Which of these 11 crystals that contain cadmium comes to a band gap of 0.80 eV within 0.05 eV? Candidates are taken one at a time, with PBEsol calculations in GPAW 26.7.0 with local orbitals. Before these calculations, all structures were relaxed with r2SCAN.

The mean atomic mass of every candidate is already known and is listed below.

```
candidate,structure,mean atomic mass (u)
CdS,wurtzite,72
Zn2Cd2Se3S,Pm,78
Zn2CdHg3Te6,Cm,134
ZnCd2Hg3Te6,P1,138
CdS,P6_3mc,72
In2CdS4,Aem2,67
Mg2Cd2Te2SeS,Pmm2,80
Cd2TeSe,Cm,108
In2CdS4,I-42m,67
CdCu2GeSe4,I-42m,79
Mg2Cd2Te3Se,Cm,92
```

Earlier results for crystals that contain cadmium show that those with a higher mean atomic mass mostly have a smaller band gap, which guides the choice here.

The first candidate is CdCu2GeSe4, and its band gap comes out as 0.00 eV. Too low. Moving to a lower mean atomic mass, we try In2CdS4 (Aem2) (67 u), which gives 1.17 eV. As the result is above the target, the next candidate should have a higher mean atomic mass. Zn2Cd2Se3S, at 78 u, comes out at 0.81 eV. That is the one. Three runs in all.